To find which of 13 crystals that contain indium has an elastic constant C44 of 35 GPa, within 3 GPa, we run MACE-MPA-0 calculations in MACE on one candidate at a time.

Earlier calculations give the mean nearest-neighbour distance of each candidate:

| candidate | structure | mean nearest-neighbour distance (Å) |
|---|---|---|
| In4Sb3As | P-43m | 2.77 |
| In2BAsP2 | I-4m2 | 2.36 |
| Al2In3BiAs4 | R3m | 2.60 |
| InFe2Co4Sb | R-3m | 2.55 |
| InPbSe2 | P4/mmm | 3.04 |
| La2LuInO6 | R3 | 2.23 |
| ScInO3 | R32 | 2.12 |
| AlInO3 | R3m | 1.95 |
| Al2GaInO6 | P-6m2 | 1.99 |
| AlGaIn2SbAs3 | R3m | 2.56 |
| InAu2 | I4/mmm | 2.84 |
| In2CdGeO6 | P-6m2 | 2.01 |
| AlIn4As5 | R3m | 2.61 |

Among crystals that contain indium, a larger mean nearest-neighbour distance mostly goes with a lower elastic constant C44, according to earlier results. This helps us choose.

1. We start with Al2In3BiAs4. Its elastic constant C44 comes out as 14 GPa.
2. This lies below the target. A crystal with a smaller mean nearest-neighbour distance comes next, namely In2BAsP2 (2.36 Å), and the result is 15 GPa.
3. The result is below the target, so we move to a smaller mean nearest-neighbour distance. The crystal In2CdGeO6, at 2.01 Å, gives 35 GPa.

This crystal meets the target within the tolerance, and the search ends after three runs.